The task is to set the biaxial strain in the (111) plane so that the volume per atom of CuI (zinc blende) is 29.4 Å³, give or take 0.1 Å³. We use GFN1-xTB calculations in tblite. Only the following settings are possible for the runs: -2, -1, 0, +1 and +2 %.

The first result, at 0 %, is 29.7 Å³. It is known that stretching a crystal usually gives it more volume. The current value is too high, so the next setting was -2 %. This run gave 29.0 Å³. We draw a straight line through the last two results. It meets the target at about -0.9 %. So we run at -1 %, the closest available setting, and get 29.3 Å³. This is within the tolerance, and the search is finished.